## The maximum zone-centre phonon frequency without LO shift across crystals that contain gallium: a search for a set value

Which of 17 crystals that contain gallium has a maximum zone-centre phonon frequency without LO shift of 664 cm⁻¹, within 20 cm⁻¹, is determined by calculating the maximum zone-centre phonon frequency without LO shift of one candidate at a time with PBEsol in the unnamed plane-wave code.

The bulk modulus of each candidate is known from earlier calculations and is listed below.

| candidate | structure | bulk modulus (GPa) |
|---|---|---|
| Zn2GaNO2 | Cmc2_1 | 154 |
| Sc2GaIn2N5 | R3m | 200 |
| Sc3Al3Ga2Pt | P-62m | 110 |
| Ga2GeTe | I-42d | 52 |
| Al2Ga2InAs5 | Imm2 | 67 |
| Ga2CO | R3m | 144 |
| GaIn3Cd2O8 | R-3m | 146 |
| MgGaInO4 | R3m | 159 |
| Ga5AsP4 | Cm | 82 |
| AlGa3Sb3As | Cm | 55 |
| Ga5SbAs2P2 | Imm2 | 70 |
| GaIn3Sb4 | Amm2 | 44 |
| AlGaO3 | R-3c | 199 |
| Al2GaB3As6 | P3m1 | 91 |
| Ga3AlN4 | P3m1 | 192 |
| GaRu | CsCl type | 227 |
| CaGaAsO | P6_3mc | 67 |

Earlier results for crystals that contain gallium show that those with a higher bulk modulus mostly have a higher maximum zone-centre phonon frequency without LO shift. This guides the choice of candidates. Starting with Ga5AsP4, the calculated maximum zone-centre phonon frequency without LO shift is 378 cm⁻¹. With the value too low, the next choice is MgGaInO4, whose bulk modulus of 159 GPa is higher. The calculation gives 645 cm⁻¹. This meets the target within the tolerance, and the crystal sought is thus identified.